Matching a wanted transverse speed of sound among crystals of space group R3m

To find which of 10 crystals of space group R3m reaches a transverse speed of sound of 1.411 km/s, to within 0.100 km/s, the candidates go through PET-MAD-S 1.6 calculations in UPET one at a time. We already have the mean atomic mass of each crystal, as listed here.

```
candidate   mean atomic mass (u)
Rb2SI3Br3                   91.5
Si9Ge5                      44.0
HfNbSiC                     77.9
CoPtSeO                     87.2
Al5B2As5P2                  42.4
CsKPt4Se6                  118.8
ZrHf2PC                     98.2
Al3GaInN5                   33.6
MgPbSeS                     85.6
Ga5SbAsP3                   63.8
```

A pattern from earlier results for crystals of space group R3m helps here: those whose mean atomic mass is higher mostly have a transverse speed of sound that is lower.

For Ga5SbAsP3, the first candidate, the result is 2.983 km/s. The result lies above the target. We move to a crystal with a higher mean atomic mass, ZrHf2PC (98.2 u), and get 2.962 km/s. Since the result is too high, the search turns to CsKPt4Se6, whose mean atomic mass is higher at 118.8 u. Its result is 1.380 km/s. This is the crystal the search was looking for, found after three runs.